**Search of films with (11-20) faces for a crystal of given ionisation energy**

Question: which of 11 films with (11-20) faces reaches an ionisation energy of 5.318 eV, within 0.020 eV? I compute candidates one by one using PBE+D3(BJ) in VASP. Before these calculations, all structures were relaxed with r2SCAN. Earlier calculations supply the following band gaps for the candidates.

<table>
<tr><th>candidate</th><th>crystal structure</th><th>film</th><th>band gap (eV)</th></tr>
<tr><td>Al5SbAs3P(11-20)</td><td>R3m</td><td>8.1 Å</td><td>0.98</td></tr>
<tr><td>Al4GaSb5(11-20)</td><td>R3m</td><td>8.7 Å</td><td>0.75</td></tr>
<tr><td>Al4Sb3As(11-20)</td><td>R3m</td><td>10.7 Å</td><td>0.61</td></tr>
<tr><td>In5Sb2P3(11-20)</td><td>R3m</td><td>4.3 Å</td><td>1.48</td></tr>
<tr><td>Ga2BAs3(11-20)</td><td>P3m1</td><td>3.9 Å</td><td>1.66</td></tr>
<tr><td>KSrCO3F(11-20)</td><td>P-6m2</td><td>13.1 Å</td><td>3.62</td></tr>
<tr><td>Hg3TeS2(11-20)</td><td>P3m1</td><td>6.6 Å</td><td>0.83</td></tr>
<tr><td>GaAs(11-20)</td><td>wurtzite</td><td>8.1 Å</td><td>1.45</td></tr>
<tr><td>AlGaInAs3(11-20)</td><td>P3m1</td><td>8.2 Å</td><td>1.17</td></tr>
<tr><td>Cd2PI(11-20)</td><td>P3m1</td><td>8.7 Å</td><td>1.35</td></tr>
<tr><td>AlInSbP(11-20)</td><td>R3m</td><td>4.3 Å</td><td>1.68</td></tr>
</table>

Among films with (11-20) faces, a larger band gap has mostly gone with a higher ionisation energy in earlier results. This guides which candidate I try next. Starting with KSrCO3F(11-20), I obtain 5.425 eV. Too high. I pick AlInSbP(11-20), with a smaller band gap of 1.68 eV, and get 5.306 eV. The result is close enough to 5.318 eV. I take this crystal as the answer.